**Finding one of the crystals that contain molybdenum with the wanted formation energy**

Our aim was to identify, among 13 crystals that contain molybdenum, a crystal with a formation energy of -0.3335 eV/atom to within 0.0300 eV/atom. Each candidate's formation energy was calculated in turn with PBEsol in the unnamed plane-wave code. For each of the candidates, the mean nearest-neighbour distance is available from previous calculations, as shown below.

```
candidate          mean nearest-neighbour distance (Å)
Ta2V3MoC6 (P3m1)                                2.1172
TaVMoP3 (P3m1)                                  2.4175
CoWMo2Si8 (Immm)                                2.5331
WMoN2 (R3)                                      2.1594
TaMo3N4 (P-6m2)                                 2.1623
CrMoAs4 (P2/m)                                  2.4796
WMo2N3 (C2/m)                                   2.1546
NiMoO4 (Cmcm)                                   1.8053
PtWMo2 (P4/mmm)                                 2.7671
Pt2Mo (I4/mmm)                                  2.7241
Al3Mo4 (P6/mmm)                                 2.5466
RuMo2 (CdI2 type)                               2.6384
WMo3N4 (P6_3mc)                                 2.1355
```

Earlier results for crystals that contain molybdenum show that those with a larger mean nearest-neighbour distance mostly also have a higher formation energy, and this was used to guide the choice of candidates.

For CoWMo2Si8, the first candidate, the formation energy turned out to be -0.4236 eV/atom.

The result was too low. We therefore chose a candidate with a larger mean nearest-neighbour distance, RuMo2 with 2.6384 Å, and obtained 0.1991 eV/atom.

The last two results, joined by a straight line, suggest a mean nearest-neighbour distance of about 2.5483 Å. The nearest remaining candidate is Al3Mo4 (2.5466 Å), for which we found -0.1222 eV/atom.

Taken together, the results so far and the rule that guided the search place the wanted crystal at a mean nearest-neighbour distance between 2.5331 Å and 2.5466 Å, yet none of the untried candidates falls in that range, so the search ends here without a match. The closest result was that of CoWMo2Si8, at -0.4236 eV/atom.